The question is which of 16 crystals of two elements has a density of states near the Fermi level of 0.886 states/eV per atom, within 0.060 states/eV per atom. I calculated the density of states near the Fermi level for one candidate at a time, with PBE in Quantum ESPRESSO. I took structures that had already been relaxed with r2SCAN. The mean atomic mass is already known for each candidate. Here it is:

```
candidate,mean atomic mass (u)
ScN (rock salt),29
TaW (P3m1),182
TiW (P3m1),116
Ti2N (rutile),37
TaNb (P4/nmm),137
CuW (P4/nmm),124
GeSn (R-3m),96
AlW (P3m1),105
NbN (WC type),53
Ru3W (R-3m),122
V3Au (Pm-3n),87
NbAs (P6_3/mmc),84
NbGe2 (P6_222),79
TiCu (P4/nmm),56
LaGe (Pnma),106
NbGe2 (I4/mmm),79
```

For crystals of two elements, earlier results link the two properties. Those with a higher mean atomic mass mostly have a higher density of states near the Fermi level. I picked candidates on that basis.

1. The first candidate is TiW. Its density of states near the Fermi level comes out as 1.336 states/eV per atom.
2. Too high, so I picked NbAs, whose mean atomic mass is lower at 84 u. Its result is 0.601 states/eV per atom.
3. From the last two runs, a linear estimate gives a mean atomic mass of roughly 96 u. GeSn has 96 u, the nearest of those left. The result is 0.174 states/eV per atom.
4. The rule of thumb doesn't hold for GeSn. Its result moved away from the target, so mean atomic mass is not the whole story. Since the result was below the target, we moved to a higher mean atomic mass and took LaGe (106 u), which gave 0.855 states/eV per atom.

So this is the crystal that meets 0.886 states/eV per atom.